### Finding the biaxial strain in the (001) plane at which Ni2Pt2Si3Ge (Pm) reaches a target mean nearest-neighbour distance

The question is at which biaxial strain in the (001) plane the mean nearest-neighbour distance of Ni2Pt2Si3Ge (Pm) reaches 2.350 Å, within 0.001 Å. This can be answered with calculations using PBEsol in VASP. Only the following settings can be run: -1.6, -0.8, 0, +0.8 and +1.6 %.

A first run at -0.8 % comes out at 2.342 Å. The value so far is too low. Since stretching a crystal usually moves its atoms apart, the next setting to try is 0 %, which gives 2.347 Å.

A linear estimate based on the last two runs suggests +0.48 %. The closest setting is +0.8 %, and the calculation there gives 2.351 Å. This result is close enough to 2.350 Å, and the search ends after three runs.